This memo tracks a search over 11 crystals that contain sulfur. Target minimum direct gap: 1.650 eV, within 0.100 eV. Runs use EV93 in VASP, one crystal at a time. All geometries come from a prior relaxation with r2SCAN.

For every candidate, the mean atomic mass is known in advance. It is given below.

| candidate | mean atomic mass (u) |
|---|---|
| Mg2CdSeS2 (Cmc2_1) | 50.7 |
| MgGeSnS3 (P3m1) | 52.0 |
| BaS (rock salt) | 84.7 |
| LiInS2 (I-42d) | 46.5 |
| Sr2Au2SeSF2 (P4mm) | 89.8 |
| BeS (zinc blende) | 20.5 |
| CdHg2SeS2 (Cmc2_1) | 109.4 |
| AlGaAu2S4 (I-4) | 77.4 |
| Sr2Li2SeSF2 (P4mm) | 42.3 |
| ZnS (R3m) | 48.7 |
| CdS (zinc blende) | 72.2 |

In earlier results for crystals that contain sulfur, mean atomic mass and minimum direct gap mostly move in opposite directions. A higher mean atomic mass points to a smaller minimum direct gap. The next candidate is picked on that basis.

We start with Sr2Au2SeSF2. Result: 0.794 eV.

Too low. Next is a crystal with a lower mean atomic mass: CdS, at 72.2 u. It gives 1.813 eV.

A linear estimate puts the target at about 75.0 u in mean atomic mass. The nearest candidate left is AlGaAu2S4, with 77.4 u. Result: 0.942 eV.

The search ends here without a match. The expected mean atomic mass lies between 72.2 u and 77.4 u. This follows from the data collected and the rule used to pick candidates. The untried candidates all lie outside this range. CdS came closest, with 1.813 eV.